### Which biaxial strain in the (0001) plane brings the band gap of AlGaIn2O6 (P-6m2) to a set value?

Which biaxial strain in the (0001) plane gives AlGaIn2O6 (P-6m2) a band gap of 1.633 eV, to within 0.010 eV? Runs with PBE in the unnamed plane-wave code settle the question. For this task, you pick your runs from -1, 0, +1 and +2 % and from nothing else.

At +2 %, the first calculation yields 1.478 eV. The first value is too low, and the setting behind it already lies at the edge of the range. The remaining candidates all lie on one side, and +1 % comes next. It yields 1.558 eV. A linear estimate from the last two runs points to about +0.1 %. You take the closest setting, 0 %, and get 1.640 eV. This lies within the tolerance, so the search stops.